Calculations with PBE+D3(BJ), run in VASP, are used to find the pressure at which TiReSe4 (P-6m2) has a density of 7.73 g/cm³ to within 0.01 g/cm³. No settings other than 0, 0.5, 1, 1.5 and 2 GPa are available for calculation.

A first run at 0 GPa yields 7.51 g/cm³.

Because pressure raises the density, a value that is too low points towards 0.5 GPa. That setting yields 7.59 g/cm³.

The straight line through the two most recent runs meets the target at about 1.38 GPa. At 1.5 GPa, the nearest setting, the result is 7.74 g/cm³.

This is within the tolerance, so the search ends.